The aim here is to find the biaxial strain in the (0001) plane for which CaH2O2 (P-3m1) has a volume per atom of 10.437 Å³, within 0.020 Å³, using PBE+D3(BJ) calculations in VASP. Runs are limited to -1.5, -0.75, 0, +0.75 and +1.5 %, and no intermediate settings are available.

Starting at 0 %, we obtain 10.607 Å³. Physically, stretching a crystal usually gives it more volume. As the value so far is too high, the next run was made with −1.5 %, which yields 10.368 Å³. From the last two runs, a linear estimate puts the target at roughly −1.07 %. The run at −0.75 %, the nearest available setting, gives 10.491 Å³. The target of 10.437 Å³ falls between the results obtained for −1.5 % and −0.75 %, two adjacent settings, and both miss it by more than the tolerance. The search therefore ends with −0.75 % as the closest setting, at 10.491 Å³. A straight line through the two results reaches the target near −1.08 %.